The task is to find the biaxial strain in the (001) plane that brings the band gap of MoO3 (P2_1/m) to 1.60 eV, within 0.01 eV, using rev-vdW-DF2 in VASP. Our options for the calculation are -1.5, -1, -0.5 and 0 %. Any answer has to be one of these.

Starting with -0.5 %, the result is 1.68 eV. Too high, then. With a single point there's no telling which direction helps, so we try -1.5 % and get 1.51 eV. If the change were linear, the target would be at about -0.97 %. Nearest to that is -1 %, and the run there gives 1.60 eV. That is within the tolerance, so we stop.

All the runs just described are collected below, in the order they were carried out.

```
strain (%),band gap (eV)
-0.5,1.68
-1.5,1.51
-1,1.60
```